Dependence of the volume per atom of ZrTiH2 (Pm) on the share of Zr replaced by Hf

At what share of Zr replaced by Hf does the volume per atom of ZrTiH2 (Pm) come to 11.478 Å³, within 0.010 Å³? To find out, calculations were run with PBE in GPAW. Calculations are available only at the settings 0, 33.3, 66.7 and 100 %.

The initial run is made at 100 % and gives 11.336 Å³. The result of the first run, made at an end of the range, is too low. Only settings on one side are left, and 66.7 % comes next, giving 11.409 Å³. The last two results, joined by a straight line, point to about 35 %. Since the nearest available setting is 33.3 %, the next run is made there. It gives 11.480 Å³. This is close enough to the target of 11.478 Å³, and the search stops.